At what share of Zn replaced by Mg does Zn3CdSeS3 (R3m) arrive at a lattice parameter c of 9.7097 Å, give or take 0.0200 Å? The search below answers this with PET-OMAD-S calculations in UPET. Runs are available at 0, 33.3, 66.7 and 100 % and at no other settings.

The first run, at 66.7 %, gives 9.8314 Å. That is too high, but a single run does not reveal which way to go, so a second run follows at 100 %. It gives 9.9646 Å. A straight line through the last two runs reaches the target at about 36 %. The nearest available setting is 33.3 %, which gives 9.7045 Å. This is within the tolerance of the target value, so no further runs are needed.

Gathered in one place, the runs look like this, listed from first to last.

```
share replaced (%),c (Å)
66.7,9.8314
100,9.9646
33.3,9.7045
```